Determination of the strain along [010] under uniaxial stress at which GeSnO4 (Cmmm) reaches a target volume per atom

This search determines the strain along [010] under uniaxial stress that brings the volume per atom of GeSnO4 (Cmmm) to 10.894 Å³, within 0.020 Å³. Calculations use PBEsol and are performed in VASP 6.6.1. Runs are available only at the following settings: -1.2, 0, +1.2 and +2.4 %.

First run: setting +2.4 %, result 11.012 Å³. As stretching a crystal usually gives it more volume, a value that is too high indicates on which side to continue. The next run uses 0 % and yields 10.794 Å³. From a linear estimate the target lies at about +1.1 %. At +1.2 %, the nearest available setting, the value is 10.902 Å³. This meets the target: at +1.2 % the value is 10.902 Å³. The search used three runs.